The task is to find the thickness of a film with (001) faces that puts the surface energy of Co (fcc) at 2.963 J/m², with a tolerance of 0.001 J/m². We calculate with PBEsol, using VASP 6.6.1. The available settings are 3.5, 8.7, 13.8 and 19 Å. There are no runs at any other setting.

The first run is at 13.8 Å and gives 2.960 J/m².

That is too low, and one run does not tell us which way to go. So a second run at 8.7 Å: it gives 2.946 J/m².

The result moved away from the target. So we try 19 Å instead, on the opposite side: 2.962 J/m².

That meets the target of 2.963 J/m² within the tolerance, which ends the search.